The question addressed here is what biaxial strain in the (0001) plane gives WMoTe4 (P-6m2) a volume per atom of 24.63 Å³, to within 0.06 Å³. Each step is a calculation with rev-vdW-DF2, carried out in VASP. The available settings are limited to -2.4, -1.6, -0.8 and 0 %.

A first calculation at -0.8 % returns 25.10 Å³. The value so far is too high. Since stretching a crystal usually gives it more volume, the next run used -1.6 %, which gave 24.80 Å³. A straight line through the last two runs reaches the target at about -2.05 %. The nearest available setting is -2.4 %, which gives 24.51 Å³. The search closes with no setting found. -2.4 % gives the closest result, 24.51 Å³, and is one of the two neighbouring settings -2.4 % and -1.6 % whose results bracket 24.63 Å³. Joining those results with a straight line gives about -2.07 % for the target.